The objective was a minimum direct gap of 1.549 eV, within 0.020 eV, from one of 9 crystals that contain tungsten. Candidates were calculated one after another in VASP 6.6.1 with mBJ. The structures were not relaxed in these runs. They had been relaxed earlier with PBE+D3(BJ). The table below gives the known mean atomic mass for every candidate.

```
candidate  structure  mean atomic mass (u)
WMoS4          P-6m2                  68.0
W3MoSe6S2         Pm                  98.8
W4Se7S            Cm                 110.0
W3MoTe8         Pmm2                 139.0
WMoSe2S2          Cm                  83.6
W3MoS8          Pmm2                  75.3
WMoO4          P-6m2                  57.3
W2MoSe3S3         Cm                  88.5
W3MoSe8         Pmm2                 106.6
```

Previous results for crystals that contain tungsten had shown that a higher mean atomic mass was mostly accompanied by a smaller minimum direct gap, and the next pick was based on this. The first candidate was W3MoSe8, with a minimum direct gap of 1.185 eV. With the result too low, the search moved to a lower mean atomic mass: W3MoS8 (75.3 u), which gave 1.610 eV. A linear estimate from the last two results placed the target near a mean atomic mass of 79.8 u. The closest remaining candidate, WMoSe2S2 at 83.6 u, returned 1.400 eV. Result: no crystal found. The rule used for the search, together with the results obtained, indicated a mean atomic mass between 75.3 u and 83.6 u. None of the candidates not yet tried lay within those limits. The closest was W3MoS8, at 1.610 eV. In total, three runs were made.